**The number of layers at which BN (R3m) reaches a desired minimum direct gap**

This search asks which number of layers gives BN (R3m) a minimum direct gap of 4.406 eV, to within 0.030 eV. Each step is an LDA calculation in GPAW. We can compute the crystal only at 1, 2, 3 and 5 layers.

At 1 layer, the calculation returns 4.615 eV.

The search starts at an extreme setting, and the value there is too high. That leaves only one direction to go. Setting 3 layers comes next and yields 4.273 eV.

The target sits somewhere between 1 layer and 3 layers. A run at 2 layers returns 4.420 eV.

With 4.420 eV at 2 layers, the search reaches its goal of 4.406 eV after three runs.